Screening crystals of four elements for a chosen effective electron mass

Among 12 crystals of four elements, we look for an effective electron mass of 0.12 mₑ within 0.03 mₑ. Candidates are run one after another, with MVS in VASP. The relaxed structures come from r2SCAN.

The table lists the minimum direct gap of each candidate from earlier calculations.

```
candidate,structure,minimum direct gap (eV)
Be2AlCuS4,I-42m,2.90
ScZnAsSe,R3m,2.41
Al2BAsP2,P3m1,1.15
Si2GeSn3N8,Cm,2.01
ScGaCu2S4,I-42m,1.60
Ga2CuAsS2,I-4m2,0.92
Al2InAsP2,P3m1,2.88
AlGaAg2S4,I-42m,2.07
GaTlCu2S4,I-42m,0.30
ZnBiAsSe,R3m,0.94
CaAlNO,Pmc2_1,3.13
Al3AsPN,Imm2,1.24
```

Earlier results show a trend for crystals of four elements. A larger minimum direct gap usually comes with a larger effective electron mass. We choose candidates with this in mind.

First candidate: ZnBiAsSe, with 0.44 mₑ. The value is above the target. We move to a smaller minimum direct gap and try GaTlCu2S4 (0.30 eV), which gives 0.10 mₑ. So GaTlCu2S4 is the answer, with 0.10 mₑ. It took two runs.